A search over arsenic-doped crystals for a given maximum gap near the Fermi level

We want to find, among 14 arsenic-doped crystals, one with a maximum gap near the Fermi level of 0.41 eV, give or take 0.09 eV. I calculate the maximum gap near the Fermi level with PBE in GPAW for one candidate after the other. We already have the change in volume per atom of each candidate from earlier calculations. I have listed them here:

| candidate | crystal structure | defect | change in volume (%) |
|---|---|---|---|
| Si7Ge | Amm2 | As-doped, cell of 32 atoms | -0.3 |
| CsLi3S2 | P-3m1 | As-doped, cell of 36 atoms | 1.5 |
| Si4Ge | R-3m | As-doped, cell of 30 atoms | -0.2 |
| GeC | zinc blende | As-doped, cell of 32 atoms | 4.4 |
| ZnBeS2 | P3m1 | As-doped, −3% biaxial strain in the (0001) plane, cell of 36 atoms | 0.7 |
| Cd2SeS | P-4m2 | As-doped, cell of 32 atoms | -0.1 |
| AlIn4P5 | R3m | As-doped, cell of 30 atoms | 0.7 |
| VCoSi | half-Heusler | As-doped, cell of 24 atoms | 0.6 |
| Si3Ge | P3m1 | As-doped, −1.5% biaxial strain in the (0001) plane, cell of 36 atoms | 0.1 |
| Pb2SeS | R-3m | As-doped, cell of 28 atoms | -1.2 |
| BP | I-4m2 | As-doped, +1.6% biaxial strain in the (001) plane, cell of 32 atoms | 0.5 |
| NbCu3Se4 | P-43m | As-doped, cell of 32 atoms | 0.1 |
| Si2N2O | Cmc2_1 | As-doped, cell of 30 atoms | 2.7 |
| ZnCdTeSe | R3m | As-doped, cell of 28 atoms | -0.1 |

For arsenic-doped crystals, earlier results suggest that the change in volume per atom and the maximum gap near the Fermi level mostly rise together: a larger change in volume per atom tends to mean a larger maximum gap near the Fermi level. I chose the candidates with this in mind. Starting with As-doped BP, the result was 1.02 eV. Too high, so the search moved to a smaller change in volume per atom. The next candidate, As-doped Si4Ge with -0.2 %, gave 0.53 eV. Drawing a straight line through the last two results, the target should lie near a change in volume per atom of -0.4 %. The closest remaining candidate is As-doped Si7Ge (-0.3 %), which gave 0.37 eV. Since that is close enough to 0.41 eV, this crystal is the one the search was meant to find, and the search ends after three runs.